# Matching a target maximum atomic spin moment within a set of crystals that contain caesium

We calculate the maximum atomic spin moment of 11 crystals that contain caesium one by one with PBEsol in VASP until one reaches 3.24 μB within 0.08 μB.

Earlier calculations give the density of states near the Fermi level of each candidate, as the following table lists.

```
candidate           DOS within 0.2 eV of the Fermi level (states/eV per atom)
Cs2MoBr6 (Fm-3m)                                                         0.65
Cs2HfTiBr6 (P-3m1)                                                       0.33
CsCuBrCl2 (Cmcm)                                                         0.75
Cs2CuF6 (Fm-3m)                                                          0.59
CsNdNi4As4 (C2/m)                                                        2.05
CsVO2 (P4/mmm)                                                           1.00
Cs2CuO2 (I4/mmm)                                                         0.70
CsFe2SiAs (I4mm)                                                         0.84
Cs2IrCl6 (Fm-3m)                                                         0.74
CsMnP (P4/nmm)                                                           0.88
CsTiICl2 (P4/mmm)                                                        0.75
```

Earlier results for crystals that contain caesium show that those with a higher density of states near the Fermi level mostly have a larger maximum atomic spin moment. This guides the choice of candidates.

1. We calculate CsMnP first and obtain 1.68 μB.
2. The value falls short of the target, so we move to CsNdNi4As4, whose density of states near the Fermi level of 2.05 states/eV per atom is higher. It gives 3.19 μB.

This crystal meets the target of 3.24 μB, and the search stops.